### Crystals of four elements: finding a match for a target effective hole mass

Goal: find, among 15 crystals of four elements, a crystal with an effective hole mass of 4.812 mₑ, within 0.100 mₑ. We run PBE in VASP 6.6.1 on one candidate at a time. The table below collects the minimum direct gap of the candidates, as found in earlier calculations.

```
candidate           minimum direct gap (eV)
Al3Ga3Sb2As4 (Cm)                     0.459
BeCdHgTe3 (P3m1)                      0.365
Sc4AlIn2N7 (R3m)                      1.730
LiZnAsO4 (I-4)                        3.338
ZnGa4HgS8 (C2)                        1.639
AlGa2SbP2 (Cm)                        0.833
CsCuAuI3 (Ama2)                       1.065
ZnCdPb6Se8 (P2/m)                     0.476
ScAl2Ga3N6 (Cm)                       2.660
Sc2Ga2InN5 (R-3m)                     1.423
GaInAg2S4 (I-4)                       0.622
Cs3SbAsCl9 (P3m1)                     2.529
ZnAlInO4 (R3m)                        1.753
Na2CdSe2O6 (R-3m)                     3.766
Mg7Te2Se2S3 (Imm2)                    1.863
```

For crystals of four elements, a larger minimum direct gap has mostly gone with a larger effective hole mass in earlier results, so that's a useful guide here. The first candidate is Sc4AlIn2N7, which gives 0.536 mₑ. This is too low. A crystal with a larger minimum direct gap is next. This is Na2CdSe2O6, with a minimum direct gap of 3.766 eV. It gives 4.798 mₑ. That's within the tolerance of the target, so we have found our crystal.